# Finding the biaxial strain in the (0001) plane that gives BaAlGeH (P3m1) a chosen strain normal to the plane

We want the strain normal to the plane of BaAlGeH (P3m1) at -1.3 %, within 0.1 %. Calculations with r2SCAN in VASP tell us which biaxial strain in the (0001) plane achieves this. The answer has to come from a fixed set of settings, because runs are possible only at -2, -1, +1 and +2 %.

We begin at -2 %, which gives 1.3 %. The value so far is too high. Since a crystal that is stretched in a plane usually gets thinner across it, we move to +1 %, which gives -0.6 %. A straight line through the last two runs reaches the target at about +2.1 %. The nearest available setting is +2 %, which gives -1.2 %. The result matches -1.3 % within the tolerance, which ends the search.